### Screening crystals that contain caesium for a chosen value of the volume per atom

Among 14 crystals that contain caesium, the aim is to find one with a volume per atom of 14.23 Å³, within 0.90 Å³, calculating one candidate at a time with r2SCAN in the unnamed code.

The mean atomic mass is already known for every candidate and is listed below.

| candidate | structure | mean atomic mass (u) |
|---|---|---|
| Cs2O | R-3m | 93.9 |
| CsRbO2 | Imm2 | 62.6 |
| CsAgMoS4 | F-43m | 66.4 |
| CsRbH2 | P4/mmm | 55.1 |
| CsNO | Amm2 | 54.3 |
| Cs3Sn2PbBr9 | P-3m1 | 104.2 |
| Cs2PtI3F3 | Fmm2 | 99.8 |
| Cs5AgTe3 | P-62m | 128.4 |
| Cs2PtCl3F3 | Fmm2 | 69.4 |
| CsPbBr3 | cubic perovskite | 116.0 |
| CsPH2O4 | P2_1/m | 28.7 |
| Cs2O | Pnma | 93.9 |
| CsK3Na4Se4 | P-43m | 54.8 |
| CsF | rock salt | 76.0 |

Within crystals that contain caesium, earlier results show that the volume per atom is mostly larger where the mean atomic mass is higher. This tendency guides the selection. For CsRbO2, the first candidate, the volume per atom comes out as 24.31 Å³. Next comes CsPH2O4, chosen for its lower mean atomic mass of 28.7 u because the last result was too high, and it yields 14.51 Å³. The tolerance is satisfied, which identifies this crystal as the one the search was looking for.